The task is to find, among 13 crystals of three elements, one with a formation energy of -1.486 eV/atom ± 0.070 eV/atom. Candidates are calculated one after another with PBEsol in VASP 6.6.1. Known values of the mean atomic mass for the candidates are as follows.

```
candidate  structure  mean atomic mass (u)
Mg5SeS4         C2/m                  32.9
VWC            I-4m2                  82.3
Sc3ZrN4        Pm-3m                  35.3
K4BrCl3        Im-3m                  42.8
MgNb2O6         Pbcn                  34.0
AlAg3O3          R32                  56.9
Li4NF         I4_1/a                  10.1
Na3SbO4         P2/c                  31.8
Mo6SbSe8         R-3                  88.6
NbTlO4          Cmmm                  60.2
Ta3NbS10          Cm                  68.3
IrWO5           Amm2                  65.2
NaSbTe2         R-3m                 100.0
```

Earlier results for crystals of three elements show that those with a higher mean atomic mass mostly have a higher formation energy. This guides the choice of the next candidate.

We start with NaSbTe2. Its formation energy comes out as -0.438 eV/atom. Since the value is too high, the next crystal should have a lower mean atomic mass. The choice is IrWO5, at 65.2 u, and it yields -1.447 eV/atom. The result matches the target of -1.486 eV/atom within the tolerance, and this crystal is the one sought. The search ends after two runs.